Which of 10 films with (100) faces has an ionisation energy of 5.25 eV, within 0.08 eV? The ionisation energy is calculated for one candidate at a time with PBE in CP2K 2026.2. Each candidate's band gap is already available from earlier calculations, as shown here.

\begin{tabular}{lrrr}
\hline
candidate & crystal structure & film & band gap (eV) \\
\hline
Sc2GeTe2Se2(100) & Imm2 & 8.6 Å & 0.55 \\
Si2Ge2AsN3O2(100) & – & 10 Å, As at the surface & 1.34 \\
Sr2ZrHfO6(100) & I4/m & 5.8 Å & 3.69 \\
In2SeS(100) & Pmn2\_1 & 6.1 Å & 0.71 \\
Lu2Si3N4O3(100) & P-42\_1m & 11.4 Å & 1.49 \\
SiGeSn(100) & C2/m & 12.4 Å, H-capped & 0.41 \\
Al2GaP2N(100) & I-4m2 & 3.7 Å & 1.55 \\
LaTaSi2O8(100) & I-4m2 & 3.5 Å & 1.63 \\
Mg2Zn2ClF7(100) & – & 13 Å, Cl at the surface & 1.45 \\
Zn5TeS4(100) & I-4m2 & 4.0 Å & 1.75 \\
\hline
\end{tabular}

Among films with (100) faces, a larger band gap has mostly gone with a higher ionisation energy in earlier results, and the search uses this. For SiGeSn(100), the first candidate, the calculated ionisation energy is 4.46 eV. This is too low, so the next candidate has a larger band gap: Si2Ge2AsN3O2(100), at 1.34 eV. It gives 5.11 eV. Drawing a straight line through the last two points gives a band gap of about 1.54 eV for the target. Al2GaP2N(100), with 1.55 eV, is the nearest remaining candidate and gives 5.11 eV. The value is too low. Moving to a larger band gap, we take Zn5TeS4(100), whose band gap is 1.75 eV, and obtain 5.12 eV. Since the value falls short of the target, we pick Sr2ZrHfO6(100), with a larger band gap of 3.69 eV. Its result is 5.31 eV. That matches the target of 5.25 eV, and the search among the crystals stops here.